# A wanted mean nearest-neighbour distance among crystals that contain nitrogen

Here 10 crystals that contain nitrogen are searched for a mean nearest-neighbour distance of 2.2540 Å, within 0.0300 Å. SevenNet-l3i5 runs in SevenNet take them one after another.

Candidates with their known mean atomic mass:

\begin{tabular}{lr}
\hline
candidate & mean atomic mass (u) \\
\hline
ScHf4AlN2 (P-6m2) & 101.74 \\
Ti2Pb2N3F3 (Pmmm) & 60.91 \\
Ta4VN5 (I4/m) & 84.48 \\
Ho3ScN4 (Pm-3m) & 74.47 \\
ZnSiN2 (P3m1) & 30.37 \\
In8SbN7 (Cm) & 71.15 \\
In6As4PN (Pmm2) & 86.13 \\
HfMoN2 (P-3m1) & 75.61 \\
ScGaN2 (P4/mmm) & 35.67 \\
B6PN5 (Cm) & 13.82 \\
\hline
\end{tabular}

Earlier results for crystals that contain nitrogen show that a higher mean atomic mass mostly goes with a larger mean nearest-neighbour distance. This guides the choice. Starting with B6PN5 gives 1.5892 Å. To bring the value up, the next candidate has a higher mean atomic mass: HfMoN2 (75.61 u). It returns 2.2548 Å. The search ends here, after two runs. This crystal is the one sought.